**Band gap of Si3Ge3N8 (P-6) as a function of biaxial strain in the (0001) plane**

This section finds, by PBEsol calculations in GPAW 26.7.0, the biaxial strain in the (0001) plane at which the band gap of Si3Ge3N8 (P-6) comes within 0.030 eV of 2.701 eV. Structures: relaxed with PBE prior to the calculations reported here. Calculations are available only at 0, +0.5, +1 and +1.5 %.

Starting at +0.5 %, the value obtained is 2.877 eV. This is too high. The direction of the dependence is not yet known, so a second run is made at 0 %. It gives 2.986 eV.

A straight line through the last two results puts the target near +1.31 %. At +1.5 %, the nearest setting available, the value is 2.629 eV. The straight line through the previous two results meets the target at roughly +1.20 %, so the next run is at +1 %, the closest setting available. It gives 2.757 eV. The search ends without a match. Settings +1 % and +1.5 % are neighbours and their results enclose 2.701 eV, yet both fall outside the tolerance. Closest: +1 %, 2.757 eV. Interpolated setting for the target: about +1.22 %.